### Target work function of ZrTeSe (sheet) by varying the share of Zr replaced by Y

At which share of Zr replaced by Y does the work function of ZrTeSe (sheet) reach 5.10 eV, within 0.03 eV? Calculations with PBEsol in VASP 6.6.1 answer this. The calculations are limited to 0, 8.33, 14.29 and 25 %.

The first run, at 25 %, gives 5.46 eV. Since the first run was already at an end of the range and came out too high, all remaining settings lie on one side. 8.33 % is next and gives 5.12 eV. The target, 5.10 eV, is met within tolerance, and the search ends.